To find the isotropic strain that brings the pressure of ZnF2 (rutile) to 11.03 GPa (within 0.40 GPa), I ran a series of PBE calculations in the unnamed plane-wave code. For this I'm restricted to runs at -3, -2.4, -1.8 and -1.2 %.

At -2.4 % the first calculation gives 8.59 GPa. The current value is too low. I went to -3 % because compressing the lattice raises the pressure, and that run returned 11.27 GPa. This is close enough to 11.03 GPa, so no further runs were needed.